Calculations with optB88-vdW in CP2K 2026.2 were run to find the pressure that brought the change in volume per atom of Ti2TaVSi4 (Pmm2) to -2.8 % within 0.3 %. Only the settings 4, 8, 12 and 16 GPa were available for runs.

A first calculation at 12 GPa returned -7.5 %. The first value was below the target. A probe at 16 GPa was made next and yielded -9.4 %. A linear estimate from the last two results put the target at about 2.1 GPa. The run was made at 4 GPa, the closest setting, and gave -3.0 %. This was within the tolerance, and the search ended after three runs.

All runs from the steps above were collected in the table below, earliest first.

```
pressure (GPa),change in volume (%)
12,-7.5
16,-9.4
4,-3.0
```